The question here is at which pressure the lattice parameter a of LiF (rock salt) reaches 3.90 Å, within 0.01 Å. I answered it with PBE+D3(BJ) calculations in Quantum ESPRESSO 7.5. The set of possible settings is 0, 1.5, 3, 4.5 and 6 GPa, and no others can be run.

I started at 3 GPa. This gives 3.94 Å. So far the result is too high. Since pressure usually shortens the lattice parameters, the next setting should be 4.5 GPa. The run with 4.5 GPa gives 3.92 Å.

A straight line through the last two runs reaches the target at about 6.0 GPa. The nearest available setting is 6 GPa. It gives 3.90 Å. This value is close enough to 3.90 Å. No further runs are needed.